Which of the crystals that contain tin has the wanted band gap

One candidate at a time, LAK calculations in VASP 6.6.1 give the band gap of 10 crystals that contain tin, until one reaches 1.0 eV within 0.1 eV.

The candidates and their mean nearest-neighbour distances, as found in earlier calculations, are these:

```
candidate  structure  mean nearest-neighbour distance (Å)
Si2Ge2SnC      I-4m2                                2.289
HfSnO3           R3m                                2.063
Si2SnC          Fmm2                                2.008
Sr3SnO         Pm-3m                                2.815
NiSn       CsCl type                                2.788
HfSnS4          Imma                                2.562
GeSnC2         P-4m2                                2.077
SiSn       NiAs type                                2.858
Si3SnC4        P-43m                                1.949
SnO2        fluorite                                2.210
```

Earlier results for crystals that contain tin show that those with a larger mean nearest-neighbour distance mostly have a smaller band gap. This guides the choice among the candidates.

The calculation for Si3SnC4, the first candidate, gives 2.4 eV. Since the value exceeds the target, Si2Ge2SnC follows, with a larger mean nearest-neighbour distance of 2.289 Å. It yields 0.0 eV. Based on a straight line through the last two values, the target lies at a mean nearest-neighbour distance of approximately 2.147 Å. The closest candidate not yet calculated is SnO2, at 2.210 Å, and its result is 1.0 eV. The search stops here, since this crystal meets the requirement. It took three runs.